There are 10 crystals that contain silicon to choose from, and the goal is a transverse speed of sound of 2.3 km/s within 0.1 km/s. Candidates are calculated in turn with PBEsol in the unnamed code. The volume per atom of each candidate is already known from earlier calculations:

```
candidate,structure,volume per atom (Å³)
Mg3SiGe2P3N3,P31m,16.4
Si3Ge4Pb,R3m,23.5
SiGe,C2/m,21.3
W2MoSi6,C222,13.3
PdRuSi2,P4/mmm,13.1
Si4GeC5,I-4,10.6
Ca3SiSe,Imma,29.9
MgHfSi,P6_3/mmc,17.3
NbSi2,P6_422,14.4
ZrHfSi2S8,I-4m2,20.6
```

For crystals that contain silicon, earlier results link a larger volume per atom to a lower transverse speed of sound in most cases. This is used to pick the next candidate. I started with Mg3SiGe2P3N3 and got a transverse speed of sound of 3.6 km/s. Too high. The next candidate is SiGe, whose volume per atom is larger at 21.3 Å³, and it gives 3.8 km/s. Against the rule of thumb, SiGe took the value further from the target. Clearly the volume per atom does not decide everything, and the search continues. To bring the value down, the next candidate has a larger volume per atom: Ca3SiSe (29.9 Å³). The result is 2.3 km/s. The value is acceptably close to 2.3 km/s, which makes this crystal the answer.